For SiSn (rock salt), the share of Sn replaced by Ge is varied until the volume per atom comes to 19.214 Å³, within 0.200 Å³. The calculations use PBE in VASP 6.6.1. Calculations are limited to 0, 25, 50, 75 and 100 %.

At 25 %, the result is 21.552 Å³. The value is too high, and a single point gives no direction. A second run at 0 % gives 22.555 Å³. A straight line through the last two runs reaches the target at about 83 %. The nearest available setting is 75 %, which gives 19.250 Å³. This matches the target within tolerance. Three runs in total.